This part searches for a value of the share of Pb replaced by Sn that brings the volume per atom of PbTe (rock salt) to 32.605 Å³. Results within 0.100 Å³ count as a match. The method is PET-OMAD-S, and the program is UPET. The calculations can only be done at 0, 25, 50, 75 and 100 %.

The first run, at 0 %, gives 33.392 Å³. A value above the target at the end of the range leaves only one direction open. The run with 50 % comes next and gives 32.312 Å³. The last two runs define a straight line. This line reaches the target at roughly 36 %. The run at the nearest setting, 25 %, gives 32.876 Å³. The target of 32.605 Å³ cannot be met with the available settings. It lies between the results of the neighbours 25 % and 50 %. Both results are outside the tolerance. The nearest is 25 %, at 32.876 Å³. The target would be reached at about 37 % on a straight line between them.